### Screening crystals that contain fluorine by volume per atom

Which of 14 crystals that contain fluorine had a volume per atom of 14.54 Å³, within 0.30 Å³? We calculated one candidate after another with PBE+U in VASP.

Each candidate's mean atomic mass, known beforehand, is listed here.

```
candidate	mean atomic mass (u)
Hf2MnAgF11 (C2/m)	48.58
LiGdF4 (Cmcm)	40.03
MnTl4AgF9 (Pmc2_1)	76.75
LiYFeF6 (Cc)	29.52
CrAg2F6 (P-3m1)	42.41
Rb3VO3F2 (Fmm2)	43.70
CsInFeF6 (Imma)	46.40
CsNiBF6 (Imma)	35.16
CsKMnF4 (P4/mmm)	43.28
YNiF6 (P4_2/mcm)	32.70
AlTlCoF6 (P321)	44.92
K3LiMn2F8 (P-3m1)	27.58
Sr4Mg3CoF16 (Cm)	32.76
NaCdCoF6 (P321)	34.26
```

Among crystals that contain fluorine, earlier results had shown that the volume per atom was mostly larger where the mean atomic mass was higher. We used this to pick candidates. First, LiYFeF6 was calculated and gave 13.03 Å³. The value fell short of the target, so we moved to a higher mean atomic mass and took CsNiBF6 (35.16 u), which gave 12.96 Å³. CsNiBF6 did not follow the rule of thumb, and its result moved away from the target. The mean atomic mass was clearly not all that mattered, and we kept going. Since the result was too low, we chose CrAg2F6, with a higher mean atomic mass of 42.41 u. It gave 14.75 Å³. This crystal was the one sought, which ended the search.